**Finding a target Young's modulus among crystals of space group P4/mmm**

Task: which of 11 crystals of space group P4/mmm has a Young's modulus of 214 GPa, within 6 GPa? We calculate the Young's modulus with MACE-MPA-0 in MACE, one candidate at a time. Here is the volume per atom for each candidate, taken from earlier calculations.

```
candidate   volume per atom (Å³)
MnFeNi5Pd                  11.99
Ba3ZrHf2O9                 15.06
TiCdCo6C2                  10.85
Zr2Ta2PC2N                 12.82
NaLiIn2O2                  15.39
Zn2Fe6BN                   11.06
FeNi6Sn                    12.00
CaRuSO2                    15.73
Ca2CuSbO4                  14.15
La2Al8Ni                   19.96
Ti6AlGaC2                  14.22
```

Which candidate comes next? For crystals of space group P4/mmm, earlier results help. A larger volume per atom there mostly means a lower Young's modulus.

Candidate 1 is Ca2CuSbO4. We get a Young's modulus of 98 GPa. This falls short. We try TiCdCo6C2, with a smaller volume per atom of 10.85 Å³. It gives 230 GPa. A linear estimate from the last two results gives a volume per atom of about 11.25 Å³. Among the crystals left, Zn2Fe6BN is nearest, at 11.06 Å³. It gives 215 GPa. This is the crystal we were looking for.